**The lattice parameter c of Ti2CuW3 (C2) as a function of pressure: locating the target**

We want the pressure at which the lattice parameter c of Ti2CuW3 (C2) comes to 4.9437 Å, give or take 0.0050 Å, and we are finding it with PBEsol in VASP. The available settings are 0, 3, 6 and 12 GPa, and nothing in between can be run.

Starting from 0 GPa, we get 4.9890 Å. So far the result is too high. Since pressure usually shortens the lattice parameters, we moved to 6 GPa next, and that gave 4.9410 Å. This is close enough to the target of 4.9437 Å, and we stop after two runs. Between the runs, the value would hit exactly 4.9437 Å at roughly 5.66 GPa, going by interpolation.